**A search over crystals that contain oxygen for a given bulk modulus**

The question here is which of 12 crystals that contain oxygen has a bulk modulus of 186 GPa, within 4 GPa. The bulk modulus is calculated with MACE-MPA-0 in MACE 0.3.16, one candidate at a time.

Earlier calculations give the formation energy for every candidate, as follows:

| candidate | formation energy (eV/atom) |
|---|---|
| SnSiO4 (Pnc2) | -2.165 |
| SrCaO2 (Pnma) | -2.875 |
| HfTa2NbO8 (Imm2) | -2.935 |
| Al4SiO8 (C2/m) | -3.077 |
| MgHf2ZnO6 (R3) | -3.047 |
| Li6PbO5 (I4mm) | -1.746 |
| ZrAl2PbO6 (P4/mmm) | -2.613 |
| Li2AlGaO4 (C222_1) | -2.511 |
| LuAl2InO6 (R3) | -2.924 |
| Mg2Zn3CdO6 (C2) | -1.884 |
| ScIn3O6 (P-3m1) | -2.111 |
| ZnSiO3 (R-3) | -2.272 |

For crystals that contain oxygen, earlier results suggest that the formation energy and the bulk modulus mostly move in opposite directions: a higher formation energy tends to mean a lower bulk modulus. I chose the candidates with this in mind.

The first calculation, for Li6PbO5, gave 84 GPa.

Since the result is below the target, I moved to a lower formation energy and took SrCaO2 (-2.875 eV/atom), which gave 84 GPa.

The value is too low, so the next choice was Al4SiO8, whose formation energy is lower at -3.077 eV/atom. It came out at 187 GPa.

That matches the target of 186 GPa within the tolerance, so this is the crystal I was looking for. It took three runs to find it.